# Target density of states near the Fermi level within films that contain scandium

Using PBE in the unnamed plane-wave code, candidates from 12 films that contain scandium are calculated one after another until one has a density of states near the Fermi level of 0.508 states/eV per atom, within 0.030 states/eV per atom.

For each candidate, the mean nearest-neighbour distance from earlier calculations is as follows.

```
candidate          crystal structure                    film  mean nearest-neighbour distance (Å)
Sc4V3In2N9(10-10)                  –  8 Å, In at the surface                                2.040
Sc2Nb2AgAu(010)                   Cm                   4.5 Å                                2.801
GdScSi2(010)                    Amm2                  12.5 Å                                2.650
ScAg2(110)                    I4/mmm                  10.1 Å                                2.895
La2ScNbTe2(100)                    –  9 Å, Nb at the surface                                2.924
La2ScTaTe2(100)                    –  9 Å, Ta at the surface                                2.918
ScTaCo2(110)                  P4/mmm                   8.7 Å                                2.525
La3ScGe3(11-20)                P-6m2                   7.0 Å                                2.863
ScNb2VB4(010)                   Amm2                   5.0 Å                                2.035
ScNbInC(10-10)                P6_3mc                   8.4 Å                                2.389
LaScTe(100)                   P4/nmm                  11.1 Å                                3.124
Sc2CN(110)                    P4/mmm                  11.5 Å                                2.257
```

Earlier results show a pattern for films that contain scandium. Those with a larger mean nearest-neighbour distance mostly also have a higher density of states near the Fermi level, which guides the next pick.

1. For La2ScTaTe2(100), the first candidate, the result is 1.046 states/eV per atom.
2. That is too high, so a crystal with a smaller mean nearest-neighbour distance is next: Sc4V3In2N9(10-10), at 2.040 Å. It gives 0.318 states/eV per atom.
3. A linear estimate gives a mean nearest-neighbour distance of about 2.269 Å. The closest remaining candidate is Sc2CN(110), at 2.257 Å, with 0.518 states/eV per atom.

Target met: Sc2CN(110) gives 0.518 states/eV per atom, after three runs.